### A chosen shear modulus sought among crystals that contain silicon

For 13 crystals that contain silicon, the aim was to find one with a shear modulus of 142 GPa, within 6 GPa. The shear modulus was obtained one candidate at a time, with r2SCAN+D3(BJ)-ATM in the unnamed plane-wave code. The volume per atom of each candidate is known from earlier calculations and is listed below.

| candidate | volume per atom (Å³) |
|---|---|
| SiGeO4 (P-42_1m) | 8.48 |
| NbSiO4 (Cmmm) | 9.61 |
| SnSiO4 (F-43m) | 22.15 |
| SnSiO4 (P-42_1m) | 9.77 |
| SiSn (Pmm2) | 26.76 |
| SiSn (rock salt) | 21.84 |
| ZrSiO4 (P-42_1m) | 10.13 |
| SiO2 (rutile) | 7.75 |
| ZrSiO4 (Cmmm) | 10.24 |
| MgSiN2 (P3m1) | 10.72 |
| HfSiO4 (Cmmm) | 10.09 |
| TiSiO4 (P-42_1m) | 9.00 |
| HfSiGeSnO8 (Imm2) | 10.39 |

For crystals that contain silicon, a larger volume per atom has been found in earlier results to go mostly with a lower shear modulus. The choice was guided by this.

The first candidate taken was HfSiGeSnO8, and its shear modulus came out as 109 GPa. Too low a result was obtained, and the next candidate, SiO2, was picked for its smaller volume per atom of 7.75 Å³. Its result is 229 GPa. A straight line through the last two results puts the target at a volume per atom of about 9.66 Å³. Of the candidates left, NbSiO4 comes nearest (9.61 Å³), and it gave 171 GPa. To bring the result down, ZrSiO4 (Cmmm) was taken next, as its volume per atom of 10.24 Å³ is larger. It gave 134 GPa. To bring the result up, SnSiO4 (P-42_1m) was taken next, as its volume per atom of 9.77 Å³ is smaller. It gave 143 GPa. With this value the target of 142 GPa is reached within the tolerance, and this crystal was taken as the answer after five runs.